Selection of crystals that contain thorium with a given density of states near the Fermi level

Using r2SCAN in VASP 6.6.1, the density of states near the Fermi level of 13 crystals that contain thorium is calculated one candidate at a time until one lies within 0.01 states/eV per atom of 0.70 states/eV per atom.

For each candidate, the mean nearest-neighbour distance from earlier calculations is given in the table.

| candidate | structure | mean nearest-neighbour distance (Å) |
|---|---|---|
| ThAlIr | P-62m | 2.8061 |
| ThSb | rock salt | 3.1881 |
| ThPtPb | P-62m | 2.9499 |
| ThSn3 | Cu3Au type | 3.3547 |
| ThSb2 | P4/nmm | 3.1927 |
| ThRu2Pb2 | I4/mmm | 2.8176 |
| ThGaRh | P-62m | 2.7953 |
| ThSi2 | I4_1/amd | 2.6461 |
| ThBi | CsCl type | 3.4117 |
| ThN | rock salt | 2.5847 |
| ThOs2B2 | Fddd | 2.2526 |
| ThPt2Ge2 | I4/mmm | 2.6594 |
| ThPt2Ge2 | P4/nmm | 2.6458 |

Earlier results for crystals that contain thorium show that those with a larger mean nearest-neighbour distance mostly have a higher density of states near the Fermi level. This trend guides the choice of candidates. The search begins with ThN. Its density of states near the Fermi level is 0.47 states/eV per atom. This is too low, so a crystal with a larger mean nearest-neighbour distance is next: ThPtPb, with a mean nearest-neighbour distance of 2.9499 Å. It gives 0.54 states/eV per atom. Below the target, the search moves to a larger mean nearest-neighbour distance and takes ThSb2 (3.1927 Å). This gives 0.37 states/eV per atom. Against the rule of thumb, the value for ThSb2 departs from the target. The mean nearest-neighbour distance is therefore only a partial guide, and the search continues. Being below the target, this calls for a larger mean nearest-neighbour distance. ThBi, at 3.4117 Å, gives 1.00 states/eV per atom. From a straight line through the two latest results, the target corresponds to a mean nearest-neighbour distance of roughly 3.3074 Å. Among the remaining crystals, ThSn3 (3.3547 Å) is closest. Its result is 0.70 states/eV per atom. With a result inside the tolerance, this is the crystal sought, found after five runs.